Which of 10 crystals that contain indium has a band gap of 2.14 eV, within 0.08 eV? The band gap is calculated with TPSS in VASP, one candidate at a time. Structural relaxation preceded the calculations and was done with LDA. The mean atomic mass of each candidate is known beforehand. The values are:

| candidate | mean atomic mass (u) |
|---|---|
| Al2Ga2InAs5 (Imm2) | 68.28 |
| Ga2InAs2P (P3m1) | 72.51 |
| Ga2InSbAs2 (P3m1) | 87.64 |
| InGaZnO4 (R3m) | 44.85 |
| InAu2As (Pmn2_1) | 145.92 |
| InSn4 (Ccce) | 117.93 |
| Al4InSbAs4 (Imm2) | 64.42 |
| La2GaInO6 (R-3) | 55.84 |
| Sc3InN4 (Cmmm) | 38.21 |
| GaIn2AsN2 (P3m1) | 67.05 |

For crystals that contain indium, earlier results suggest that a higher mean atomic mass usually comes with a smaller band gap, so the choice follows that trend. First, InSn4 is calculated, with a band gap of 0.00 eV. A candidate with a lower mean atomic mass should bring the value up. The next one is La2GaInO6, whose mean atomic mass is 55.84 u, and it gives 3.85 eV. Linear estimate from the last two results: the target should lie at a mean atomic mass near 83.42 u. The closest remaining candidate is Ga2InSbAs2, with 87.64 u. Its result is 0.00 eV. Joining the last two results by a straight line gives a mean atomic mass of about 69.96 u for the target. Among those left, Al2Ga2InAs5 is closest, at 68.28 u, and it gives 1.03 eV. The value is too low. Moving to a lower mean atomic mass, we calculate Al4InSbAs4, whose mean atomic mass is 64.42 u, and obtain 1.09 eV. The search ends here without a result. According to the results so far and the rule that guided the search, the mean atomic mass of the wanted crystal should lie in the interval from 55.84 u to 64.42 u. No untried candidate has a mean atomic mass in that interval. The closest value, 1.09 eV, belongs to Al4InSbAs4.